**Selection of a crystal with a given elastic constant C11 from crystals that contain gallium**

This search determines which of 10 crystals that contain gallium reaches an elastic constant C11 of 62.69 GPa within 1.00 GPa. The elastic constant C11 is obtained with PBE+D3(BJ) in the unnamed plane-wave code, for one candidate per run. For each candidate, the formation energy from earlier calculations is as follows.

| candidate | structure | formation energy (eV/atom) |
|---|---|---|
| Ga2In2Te3S | R3m | -0.283 |
| Ga4TeSeS2 | P3m1 | -0.537 |
| Ga2Tl2TeSe3 | P3m1 | -0.260 |
| GaInTe2 | R3m | -0.272 |
| GaSe | R3m | -0.562 |
| AlGaTe2 | P3m1 | -0.305 |
| GaTe | P6_3mc | -0.307 |
| GaS | P6_3mc | -0.736 |
| Ga2Tl2Se3S | P3m1 | -0.325 |
| GaInS2 | P6_3mc | -0.634 |

Earlier results for crystals that contain gallium show that those with a higher formation energy mostly have a lower elastic constant C11. This guides the choice of candidates.

For GaInTe2, the first crystal calculated, the elastic constant C11 comes out as 59.32 GPa. To raise the result, GaTe is chosen, whose formation energy is lower (-0.307 eV/atom). Its value is 72.84 GPa. From a linear estimate, the target corresponds to a formation energy near -0.281 eV/atom. Ga2In2Te3S, with -0.283 eV/atom, is the nearest remaining choice and gives 62.59 GPa. The search is complete: the crystal sought has been identified after three runs.